# A search among films that contain silver for a target ionisation energy

The question considered here is which of 14 films that contain silver reaches an ionisation energy of 5.52 eV to within 0.05 eV. Calculations in the unnamed code with HSE06 address it, candidate by candidate.

Earlier calculations provide the band gap for every candidate. These values are collected below.

\begin{tabular}{lrrr}
\hline
candidate & crystal structure & film & band gap (eV) \\
\hline
Ag2SO3(001) & P2\_1/c & 14.1 Å & 3.708 \\
Al2CuAgTe4(100) & I-42m & 12.1 Å & 1.383 \\
Ag2SeO4(001) & Fddd & 9.4 Å & 2.658 \\
Ag3AsS4(100) & Pmn2\_1 & 7.7 Å & 2.660 \\
AlAgO2(10-10) & P6\_3/mmc & 7.5 Å & 2.432 \\
MgAg2GeTe4(100) & I-42m & 15.8 Å & 0.786 \\
InCdAgSe3(010) & Cm & 8.5 Å & 1.966 \\
BeAg2SnS4(100) & I-4 & 8.4 Å & 2.347 \\
Ag2GeTeS2(010) & Imm2 & 5.9 Å & 1.240 \\
ZnGaAgSe3(010) & Cm & 8.0 Å & 2.486 \\
Mg2AlAgS4(100) & I-42m & 8.5 Å & 2.476 \\
InAg2BS4(100) & I-4 & 13.9 Å & 2.306 \\
Ag2SiSe3(100) & Cmc2\_1 & 18.0 Å & 1.946 \\
GaAg2BS4(100) & I-4 & 5.5 Å & 2.583 \\
\hline
\end{tabular}

As earlier results for films that contain silver show, those with a larger band gap mostly have a higher ionisation energy as well, and this relationship informs the order in which candidates are examined.

For InAg2BS4(100), the first crystal considered, the ionisation energy comes out as 5.79 eV. The result is above the target, which points to a crystal with a smaller band gap. For Ag2SiSe3(100), with a band gap of 1.946 eV, the value obtained is 5.92 eV. With Ag2SiSe3(100), the result diverged from the target in spite of the rule of thumb, which suggests that more than the band gap is involved. Since the result exceeds the target, the next candidate is chosen with a smaller band gap. This is Al2CuAgTe4(100), with a band gap of 1.383 eV, and its calculation yields 5.64 eV. Drawing a straight line through the two most recent results, the target corresponds to a band gap of roughly 1.142 eV. Among the candidates left, Ag2GeTeS2(010), with 1.240 eV, lies closest, and its calculation gives 5.54 eV. As this value is within the tolerance of the target, the search is concluded, and this crystal is the one sought.